## Finding a target change in volume per atom among indium-doped crystals

Among 14 indium-doped crystals, which one comes to a change in volume per atom of 1.8 %, within 0.1 %? To find out, PBEsol calculations are run in the unnamed code, one crystal at a time.

Earlier calculations give the following values of distance to the site's neighbours for the candidates.

| candidate | crystal structure | defect | mean distance to neighbours (Å) |
|---|---|---|---|
| CaHgSO | P6_3mc | In-doped, +1.6% biaxial strain in the (0001) plane, cell of 32 atoms | 2.215 |
| Bi2SeO2 | I4/mmm | In-doped, cell of 25 atoms | 2.251 |
| Pb5Te3Se2 | R-3m | In-doped, cell of 30 atoms | 2.998 |
| Si3Ge | P3m1 | In-doped, cell of 64 atoms | 2.519 |
| HfTiGa4 | I-4m2 | In-doped, cell of 24 atoms | 2.875 |
| MgZnGeSnO6 | R3 | In-doped, cell of 40 atoms | 2.103 |
| MgTe | R3m | In-doped, cell of 42 atoms | 2.956 |
| AgAu3 | I4/mmm | In-doped, cell of 32 atoms | 2.902 |
| MgZnCdO3 | Cm | In-doped, cell of 36 atoms | 2.081 |
| Al3Rh2Ru | P4/mmm | In-doped, cell of 24 atoms | 2.646 |
| Zn2CdO3 | Imm2 | In-doped, cell of 30 atoms | 2.083 |
| TiTaSi4 | F222 | In-doped, cell of 36 atoms | 2.752 |
| ZrHfTi2Si4 | P-1 | In-doped, cell of 32 atoms | 2.757 |
| ZnMoO4 | P2/c | In-doped, cell of 24 atoms | 2.154 |

For indium-doped crystals, earlier results suggest that distance to the site's neighbours and change in volume per atom move in opposite directions: a larger distance to the site's neighbours usually means a smaller change in volume per atom. This is how the candidates are chosen.

First calculated: In-doped MgTe, giving 1.0 %. That is below the target, so the next candidate has a smaller distance to the site's neighbours: In-doped TiTaSi4, at 2.752 Å. It gives 1.9 %. The result is within the tolerance. This is the crystal we were searching for.